Using PBEsol in VASP, I searched for the biaxial strain in the (11-20) plane at which the calculated in-plane stress of Al2GaIn3N6 (P3m1) equals 3.971 GPa to within 0.700 GPa. Calculations can be carried out only at the following settings: -2.4, -1.2, +1.2 and +2.4 %.

The first run, at −1.2 %, gave −3.637 GPa. Given that more stretching needs more tensile stress, and that the value so far was too low, the appropriate next setting was +2.4 %. At this setting I found 7.204 GPa. From a linear estimate through the last two points, the target should lie at roughly +1.3 %. I chose +1.2 % as the nearest available setting, which gave 3.635 GPa. With this value inside the tolerance, I stopped the search after three runs in total.